The question is which of 12 crystals of three elements has an electronic permittivity of 4.5, to within 0.3. Candidates are calculated one after the other with r2SCAN in the unnamed plane-wave code.

For each candidate, earlier calculations provide the minimum direct gap. They are summarised below.

| candidate | minimum direct gap (eV) |
|---|---|
| SnPN3 (Amm2) | 2.0 |
| CaPbO3 (R-3) | 2.2 |
| NaInS2 (Pna2_1) | 2.6 |
| Li2SO4 (Fddd) | 7.0 |
| SrSnO3 (R-3c) | 2.7 |
| AlGa4N5 (I-4m2) | 2.6 |
| RbKCl2 (P4/mmm) | 5.6 |
| NbGaCl6 (R-3) | 1.5 |
| Hf2GeN4 (I-42d) | 2.1 |
| ScInN2 (P4/mmm) | 1.4 |
| Mg2SnS3 (Immm) | 1.3 |
| NbSbO4 (P2_1/c) | 2.6 |

Among crystals of three elements, a larger minimum direct gap mostly goes with a smaller value of the electronic permittivity, according to earlier results. The search uses this relation.

Mg2SnS3 is calculated first. The result is 9.4.

Too high a value calls for a larger minimum direct gap. The candidate Li2SO4, with 7.0 eV, is calculated next and gives 2.4.

A straight line through the last two results puts the target at a minimum direct gap of about 5.3 eV. Of the remaining candidates, RbKCl2 comes nearest, with 5.6 eV. It gives 2.2.

With RbKCl2, the value moved away from the target instead of toward it. The minimum direct gap does not account for everything. The search is continued. Since the result is too low, a candidate with a smaller minimum direct gap is chosen. SrSnO3 has a minimum direct gap of 2.7 eV and gives 4.0.

The last two results define a straight line that meets the target at a minimum direct gap near 1.9 eV. The candidate SnPN3, with 2.0 eV, comes closest. The calculation gives 4.6.

This is the crystal that was looked for. No further candidate needs to be examined.